## Tuning the median optical transition energy of MgSiAs2 (I-42d) by biaxial strain in the (100) plane

This section finds, by HLE17 calculations in VASP 6.6.1, the biaxial strain in the (100) plane at which the median optical transition energy of MgSiAs2 (I-42d) comes within 0.01 eV of 4.77 eV. The crystal structures were relaxed beforehand with HSE06. Calculations are available only at -4.5, -3, -1.5 and 0 %.

At 0 %, the calculation yields 4.68 eV. Run 1 was placed at a boundary setting and returned a value below the target. All remaining candidates lie on one side of it. The next run, at -3 %, returned 4.77 eV. This meets the target within the tolerance. No further runs were made.